### Searching point defects in crystals that contain selenium for a target change in volume per atom

Among 11 point defects in crystals that contain selenium, one with a change in volume per atom of -0.40 % is sought, within 0.05 %. The candidates are calculated one by one with rev-vdW-DF2 in VASP. Each candidate has a known distance to the site's neighbours from previous calculations. The table shows these values.

| candidate | crystal structure | defect | mean distance to neighbours (Å) |
|---|---|---|---|
| SnSe | I4/mmm | 6.25% Al, +0.75% biaxial strain in the (001) plane | 2.860 |
| Mo2SeS3 | P3m1 | Cl-doped, cell of 24 atoms | 2.499 |
| PtSn2SeS5 | P3m1 | Fe-doped, cell of 36 atoms | 2.340 |
| MoSe2 | P6_3/mmc | Re-doped, cell of 24 atoms | 2.531 |
| GaIn3Te2Se2 | P3m1 | Sb-doped, cell of 32 atoms | 2.801 |
| GeSb2Te2Se2 | R3m | Al-doped, cell of 28 atoms | 2.854 |
| W3MoSe5S3 | P3m1 | Cl-doped, cell of 36 atoms | 2.509 |
| NbW3SeS7 | P3m1 | Br-doped, cell of 48 atoms | 2.645 |
| Zr2Se3S | P3m1 | Br-doped, cell of 24 atoms | 2.804 |
| GeSnSe4 | P2/m | Sb-doped, cell of 24 atoms | 2.744 |
| NbW3Se8 | Pmm2 | 6.25% P | 2.425 |

For point defects in crystals that contain selenium, earlier data link distance to the site's neighbours and change in volume per atom. A larger distance to the site's neighbours mostly comes with a larger change in volume per atom. The search follows this link. First, Al-doped GeSb2Te2Se2 is calculated. It gives -0.78 %. The value falls short of the target. The search moves to a larger distance to the site's neighbours. SnSe with 6.25% Al has 2.860 Å and gives -0.40 %. This crystal is the one that was searched for.